# TiCrCuS4 (Imma): biaxial strain in the (100) plane required for a target volume per atom

At which biaxial strain in the (100) plane does the volume per atom of TiCrCuS4 (Imma) come to 16.86 Å³, within 0.01 Å³? This is determined with PBEsol in VASP. Calculations are available only at -0.5, 0, +0.5 and +1 %.

We start at +1 %, which gives 16.95 Å³.

The current value is too high, and stretching a crystal usually gives it more volume. Accordingly, +0.5 % is tried next and yields 16.86 Å³.

This lies within tolerance, so the search stops after two runs.